ZrS2 (CdI2 type): number of layers required for a given minimum direct gap

The question was at which number of layers the minimum direct gap of ZrS2 (CdI2 type) would be 1.52 eV, with a tolerance of 0.01 eV. It was answered by runs with LDA in SIESTA. The crystal structures had been relaxed beforehand with r2SCAN+D3(BJ). The available settings were limited to 1, 2, 3 and 5 layers, and no runs were made at other values.

Starting at 3 layers, the calculation returned 1.50 eV.

The value lay below the target. Since a single run gave no direction, a second was made at 2 layers, giving 1.52 eV.

This was within the tolerance, and the search ended.